Target: a maximum zone-centre phonon frequency without LO shift of 753.8 cm⁻¹ ± 2.0 cm⁻¹ for Al2O3 (R-3c), by adjusting the pressure. Calculations: PET-MAD-S 1.6+D3(BJ), UPET. Runs are restricted to 0, 2, 4 and 8 GPa, and no other settings can be requested.

A first run at 8 GPa yields 786.0 cm⁻¹. 4 GPa is tried next and gives 770.2 cm⁻¹. It was the only direction left, because the first run used an extreme setting and its value was too high. A straight line through the two latest runs hits the target near -0.2 GPa, so the next run is at 0 GPa. It gives 754.0 cm⁻¹. This matches the target of 753.8 cm⁻¹ within tolerance. The search stops after three runs.